Solution: picking one of the crystals of space group Pm-3 that contain molybdenum with a set density

Question: which of the 9 crystals of space group Pm-3 that contain molybdenum reaches a density of 13.2 g/cm³, within 0.1 g/cm³? It is answered by calculating one candidate at a time with PET-OMAD-S in UPET 0.3.1. For all candidates, the mean atomic mass is given below:

\begin{tabular}{lr}
\hline
candidate & mean atomic mass (u) \\
\hline
PtIrMo6 & 120.4 \\
PtRhMo6 & 109.2 \\
GaMo6As & 90.0 \\
GaMo6Sb & 95.9 \\
TiPtMo6 & 102.3 \\
AlPtMo6 & 99.7 \\
NiRhMo6 & 92.2 \\
GaMo6Bi & 106.8 \\
GaMo6P & 84.5 \\
\hline
\end{tabular}

Since earlier results for crystals of space group Pm-3 that contain molybdenum mostly pair a higher mean atomic mass with a higher density, this trend directs the search.

Candidate one, TiPtMo6, has a density of 11.1 g/cm³.

Since the value is too low, the search moves to a higher mean atomic mass. The choice is PtIrMo6 (120.4 u), which gives 13.2 g/cm³.

Here the crystal meets the target of 13.2 g/cm³, and no further candidates need checking.